Search among films with (110) faces for a given electron affinity

Which of 12 films with (110) faces has an electron affinity within 0.1 eV of 2.0 eV? Candidates are calculated one by one with PBE in GPAW 26.7.0. Before the present calculations, each structure was relaxed with PBEsol.

The table lists the band gap of each candidate, taken from earlier calculations.

```
candidate        crystal structure                     film  band gap (eV)
InAs(110)              zinc blende                    8.6 Å           0.88
GaN(110)               zinc blende                    9.5 Å           1.69
In5Sb2As3(110)                   –  11 Å, Sb at the surface           0.44
ZnTe(110)              zinc blende                   17.3 Å           1.69
Li2GeO3(110)                Cmc2_1                    4.8 Å           3.46
PbSnS2(110)                 P4/mmm                    8.7 Å           0.20
ZrNF(110)             half-Heusler                    7.3 Å           3.24
ZnSe(110)              zinc blende                    4.0 Å           2.44
NaCl(110)                rock salt                    4.0 Å           4.50
CsI(110)                 CsCl type                   15.9 Å           3.52
CdS(110)               zinc blende                   18.5 Å           1.41
Mg2BeSi3N6(110)                  –  10 Å, Be at the surface           2.80
```

The candidates are films with (110) faces. For such films with (110) faces, earlier results link a larger band gap with a smaller electron affinity in most cases. The choice relies on this link.

The search starts with In5Sb2As3(110), which gives 4.0 eV.

The result is too high, so the next candidate has a larger band gap: ZrNF(110), at 3.24 eV. It gives 2.0 eV.

At 2.0 eV, ZrNF(110) reaches the target. In total, two runs were needed.